**Which of the crystals of 5 elements has the wanted bulk modulus?**

The question is which of 16 crystals of 5 elements has a bulk modulus of 204.55 GPa, within 8.00 GPa. It is answered by calculating the bulk modulus of the candidates one by one, with SevenNet-l3i5 in SevenNet.

For each candidate, the volume per atom has been calculated before. The values are as follows.

```
candidate       structure  volume per atom (Å³)
Cr3FeCoMoB4            Pm                 9.294
MgZn2Si2GeP6           Cm                20.817
Cd4SiGe3As4P4          P1                24.389
AlInHgTe2Se2           C2                32.109
AlGa3TeSeS2            P1                26.918
Al2Ga2InSb2As3         Cm                27.266
TiV3CoPd3Si4           Pm                13.867
BaSr2CdFe2O6           Cm                15.529
TiSiGeSnO8           Imm2                10.209
Ga5SbAsPN2             Cm                18.401
Mg2Zn4CdSnO8           P1                13.623
ScZr3Hf4Si4Ge4         Cm                18.162
Al8CoRh2IrRu4        Cmmm                13.500
Na4SiGeS4O2            Cm                21.263
TaNb3Ge4Sn2Sb2       I4mm                19.075
Al4Co2NiCuRu4        C2/m                12.721
```

Among crystals of 5 elements, a larger volume per atom has mostly been found together with a lower bulk modulus in earlier results. The search is guided by this rule. The first candidate is Ga5SbAsPN2, for which a bulk modulus of 64.10 GPa is obtained. The value is too low. The next candidate is therefore Cr3FeCoMoB4, whose volume per atom of 9.294 Å³ is smaller, and 291.89 GPa is found for it. By a linear estimate through the last two points, a volume per atom of about 12.786 Å³ would be needed. Of the candidates not yet calculated, Al4Co2NiCuRu4 comes nearest, at 12.721 Å³, and its result is 199.50 GPa. With this crystal the target is reached, so no further candidates need to be calculated.